At which thickness of a film with (001) faces does the electron affinity of Mg2ZnO3 (Immm) come to 2.90 eV, within 0.02 eV? I settle this with PBE calculations in GPAW. I can run the calculations only at the following settings: 4.5, 9.1, 13.6 and 18.1 Å.

I begin with a run at 4.5 Å and obtain 3.50 eV. 9.1 Å is my second choice: the first run sat at one end of the available settings and returned a value that was too high, so the remaining options all lie on one side. The run with 9.1 Å gives 3.05 eV. I continue further in the same direction, to 13.6 Å. The result is 2.95 eV. The last step went the right way, but not far enough. I go on to 18.1 Å and obtain 2.91 eV. With this the target is met, and I close the search after four runs.